**Search over thickness of a film with (10-10) faces for a target work function of Nb2C (CdI2 type)**

The task is to find the thickness of a film with (10-10) faces at which the work function of Nb2C (CdI2 type) reaches 3.283 eV, within 0.006 eV. This is determined by calculations with PBE in GPAW. Runs are limited to 5.4, 8.1, 10.8 and 13.6 Å.

Run 1 at 10.8 Å gives 3.256 eV.
The value lies below the target. To fix the direction, a further run at 5.4 Å is made. It gives 3.379 eV.
Between 5.4 Å and 10.8 Å the result crosses the target, so 8.1 Å is chosen next, giving 3.282 eV.
The deviation from the target is within the tolerance, which ends the search.

The table below gives the complete sequence of runs.

| thickness (Å) | work function (eV) |
|---|---|
| 10.8 | 3.256 |
| 5.4 | 3.379 |
| 8.1 | 3.282 |